The question was at which strain along [0001] under uniaxial stress the band gap of TiSiC2 (P6_3mc) would reach 1.14 eV, within 0.01 eV. Calculations with PBE in VASP were used to answer it. Only the settings -3, -1.5, 0, +1.5 and +3 % were open to calculation.

A first run was made at 0 %. It gave 1.20 eV. The value was too high. Since one run alone did not indicate the direction, a second one followed at −3 %, giving 1.27 eV.

A straight line through the two most recent runs met the target at roughly +2.6 %. Since +3 % was the nearest available setting, it was taken next. It gave 1.14 eV. This result met the target of 1.14 eV within the tolerance, which ended the search after three runs.